Among 9 crystals of space group R-3, we look for an elastic constant C11 of 57.16 GPa, allowing 8.00 GPa. Candidates are calculated one after another with MACE-MPA-0 in MACE 0.3.16.

We start from the formation energy of the candidates, as found in earlier calculations.

| candidate | formation energy (eV/atom) |
|---|---|
| ZrZnB2O6 | -2.64 |
| PdPt3Se8 | -0.24 |
| La2CoNiSe6 | -1.03 |
| ZnGeSe3 | -0.26 |
| La2AlBiO6 | -2.84 |
| CoMo6Se8 | -0.38 |
| La2ZnSiO6 | -3.00 |
| MgHfO3 | -3.33 |
| Ba2SrRuS6 | -1.12 |

Since earlier results for crystals of space group R-3 mostly pair a higher formation energy with a lower elastic constant C11, we choose candidates accordingly.

Our first calculation, for MgHfO3, yields 276.03 GPa. The result is above the target. Next is CoMo6Se8, with a higher formation energy of -0.38 eV/atom, giving 57.90 GPa. The search ends here, since this crystal is the one that matches 57.16 GPa.